**Finding a target effective electron mass within crystals that contain aluminium**

I look among 10 crystals that contain aluminium for one with an effective electron mass of 0.126 mₑ within 0.020 mₑ, calculating each candidate in turn with r2SCAN in GPAW.

I list below the band gap of each candidate, as known from earlier calculations.

| candidate | structure | band gap (eV) |
|---|---|---|
| Al6Sb4AsP | Pm | 0.9 |
| RbAlSiO4 | P6_3 | 5.3 |
| AlIn7N8 | Pm | 0.3 |
| AlIn2P3 | I-4m2 | 1.8 |
| Al5GaN6 | P31m | 4.4 |
| Al4SbAs3 | P3m1 | 1.1 |
| ScAlCu2O4 | C2/m | 2.3 |
| Al3GaIn2Sb5As | Cm | 0.7 |
| BaTiAl2O6 | R32 | 1.9 |
| Al2CdTe4 | I-4 | 2.2 |

In earlier results for crystals that contain aluminium, the effective electron mass mostly rises with the band gap, so a larger band gap points to a larger effective electron mass. I picked candidates on that basis.

For Al5GaN6, the first candidate, I get 0.305 mₑ.

The result is too high. I move to a smaller band gap and try Al2CdTe4 (2.2 eV), which gives 0.214 mₑ.

Since the value is above the target, I choose AlIn2P3, whose band gap is smaller at 1.8 eV. Its result is 0.140 mₑ.

It matches the target of 0.126 mₑ, so the search ends with this crystal.